### Which of the crystals of three elements has the desired effective hole mass?

One at a time, 9 crystals of three elements are examined with r2SCAN+D3(BJ) in the unnamed code to find a crystal whose effective hole mass comes to 1.00 mₑ, within 0.02 mₑ.

For each candidate, the band gap is already known from previous calculations:

```
candidate         band gap (eV)
In4Se3S (P3m1)             0.94
Al3AsP2 (P3m1)             1.68
Sn4Se7S (P3m1)             1.00
Ga8Se5S3 (P3m1)            1.60
Sc2ZnO4 (spinel)           3.69
InBiS3 (R3m)               1.49
CdSnP2 (I-42d)             0.86
Ga2Se3S2 (Cm)              1.31
Zr3PtSe8 (P-3m1)           0.51
```

In crystals of three elements, as earlier calculations show, a larger band gap mostly coincides with a larger effective hole mass. The search takes this tendency as its guide.

For In4Se3S, the first crystal examined, the result is 0.26 mₑ. The last result lies below the target, which points to a crystal with a larger band gap. Al3AsP2, at 1.68 eV, produces 0.34 mₑ. With the value below the target, Sc2ZnO4 is chosen for its larger band gap of 3.69 eV. Its result is 1.00 mₑ. With this value close to 1.00 mₑ, the search has found its crystal after three runs.